Searching crystals of space group P-6m2 that contain nitrogen for a crystal of given mean nearest-neighbour distance

Among 11 crystals of space group P-6m2 that contain nitrogen, find one with a mean nearest-neighbour distance of 2.105 Å (tolerance 0.020 Å). Calculations: rev-vdW-DF2 in CP2K 2026.2, one candidate per run.

For all candidates the mean atomic mass is known already:

```
candidate  mean atomic mass (u)
BN                         12.4
B2AsN                      27.6
AlBN2                      16.5
B2PN                       16.7
TaV2N3                     54.1
B2SbN                      39.3
Al2B2PN3                   18.6
AlBPN                      20.7
TaWN2                      98.2
CaInH2N                    34.2
Al2B2AsN3                  24.1
```

The choice uses a trend from earlier results for crystals of space group P-6m2 that contain nitrogen: where the mean atomic mass is higher, the mean nearest-neighbour distance is mostly larger too. I started with B2AsN. Its mean nearest-neighbour distance comes out as 1.759 Å. As the value fell short of the target, B2SbN, whose mean atomic mass is higher at 39.3 u, was calculated next and gave 1.937 Å. A linear estimate from the last two points gives a mean atomic mass of about 50.3 u. TaV2N3 (54.1 u) is nearest and gives 2.105 Å. So this one matches 2.105 Å, and the search ends here.